For KNbO3 (P4mm), the volume per atom depends on the isotropic strain. The aim is to find the setting that gives 13.35 Å³ within a tolerance of 0.05 Å³, and PBE calculations in the unnamed code are used for this. It is assumed that runs are possible at -0.28, 0, +0.38 and +5.01 % and at no other settings.

The search is begun at 0 %, where 13.48 Å³ is found.

The next setting is fixed by the observation that a stretched lattice has more volume per atom. As the present value is too high, the run is made at -0.28 %. It gives 13.36 Å³.

This is within the tolerance, and the search is ended.